One candidate at a time, the mean nearest-neighbour distance of 10 crystals of space group Pmc2_1 is calculated with PBEsol in Quantum ESPRESSO 7.5 until one lies within 0.020 Å of 2.420 Å. Already known for all candidates, the mean atomic mass is listed below.

| candidate | mean atomic mass (u) |
|---|---|
| HfSiC2 | 57.65 |
| HfTiB2 | 61.99 |
| GaBPN | 31.38 |
| FeNiB2 | 34.04 |
| HfTiSi2 | 70.63 |
| CoNi3Si4 | 43.42 |
| CoAgSi2 | 55.74 |
| Ga2AsN | 57.09 |
| TaIrSi2 | 107.33 |
| GaAlN2 | 31.18 |

For crystals of space group Pmc2_1, earlier results point to a link: a higher mean atomic mass usually comes with a larger mean nearest-neighbour distance. The search uses this as a guide.

1. The first candidate is GaBPN, with a mean nearest-neighbour distance of 1.792 Å.
2. Too low. Next comes TaIrSi2, whose mean atomic mass is higher, at 107.33 u, and its result is 2.413 Å.

Its value matches the target of 2.420 Å within the tolerance, so the search ends here.